Adjusting the strain along [100] under uniaxial stress to set the density of SrCuTeF (P4/nmm)

For SrCuTeF (P4/nmm), we searched for the strain along [100] under uniaxial stress yielding a density of 5.987 g/cm³ within 0.005 g/cm³, with each run calculated at the r2SCAN level in the unnamed code. Runs can be carried out only at -2.4, -1.2, 0, +1.2 and +2.4 %, with no intermediate settings.

A first calculation at +1.2 % gives a value of 5.950 g/cm³. It is known that stretching a crystal usually lowers its density. As the value reached so far is too low, the search moves to the side this points to, where 0 % gives 5.976 g/cm³.

This moves toward the target without reaching it, and the next run, further on at -1.2 %, yields 6.003 g/cm³. Between the neighbouring settings -1.2 % and 0 %, the result passes through the target of 5.987 g/cm³, yet neither of them lies within the tolerance. The setting 0 % comes closest, giving 5.976 g/cm³, and a straight line between the two results reaches the target at about -0.5 %.

A full record of these runs, arranged in the order in which they were performed, is given in the table that follows.

```
strain (%),density (g/cm³)
1.2,5.950
0,5.976
-1.2,6.003
```